## On the dependence of the minimum optical phonon frequency of ZnO (wurtzite) on pressure

At which pressure does the minimum optical phonon frequency of ZnO (wurtzite) reach 92.19 cm⁻¹, within 0.50 cm⁻¹? Calculations with PBE in VASP 6.6.1 are used to answer this. Calculations are available at 0, 5, 10 and 20 GPa and at no other settings.

The first run, at 10 GPa, gives 85.19 cm⁻¹. This is too low. Since a single run does not show in which direction to move, a second run is made at 20 GPa. It gives 67.42 cm⁻¹. Fitting a straight line to the last two runs gives an estimate of about 6.1 GPa for the target. With 5 GPa as the nearest available setting, the result is 91.24 cm⁻¹. That step was in the right direction, though too short. Going on to 0 GPa gives 92.38 cm⁻¹. That is close enough to the target of 92.19 cm⁻¹, so no further run is needed. An interpolation between the runs places the exact value of 92.19 cm⁻¹ at about 0.83 GPa.